## Determination of the biaxial strain in the (111) plane that sets the volume per atom of AlN (zinc blende)

Question: at which biaxial strain in the (111) plane does the volume per atom of AlN (zinc blende) reach 10.554 Å³, within 0.020 Å³? Calculations with PET-MAD-S 1.6 in UPET 0.3.1 are used to answer it. The available settings are restricted to 0, +0.75, +1.5 and +2.25 %.

The first run, at +2.25 %, gives 10.840 Å³.

With the result too high, the search turns to the side indicated by physics: stretching a crystal usually gives it more volume. Accordingly, +1.5 % is run next and returns 10.703 Å³.

A straight line through the last two runs reaches the target at about +0.68 %. The nearest available setting is +0.75 %, which gives 10.567 Å³.

This is within the tolerance of the target, and the search stops after three runs.